**Finding the biaxial strain in the (0001) plane at which CsPt2Se3 (R-3m) reaches a given minimum direct gap**

At which biaxial strain in the (0001) plane would the minimum direct gap of CsPt2Se3 (R-3m) come to 1.673 eV, within 0.007 eV? This was determined by HSE06@PBE calculations in GPAW. These calculations started from structures that had already been relaxed with PBE. Only the settings -0.5, 0, +0.5 and +1 % were available for the runs.

A first calculation was made at 0 %. The result was 1.712 eV. The result was too high. With only one point, the direction was unknown, so +1 % was tried next, and it gave 1.621 eV. A linear estimate from the last two runs put the target at about +0.43 %, so the next run was made at the nearest available setting, +0.5 %. It gave 1.669 eV. This was within the tolerance of the target, and the search ended after three runs.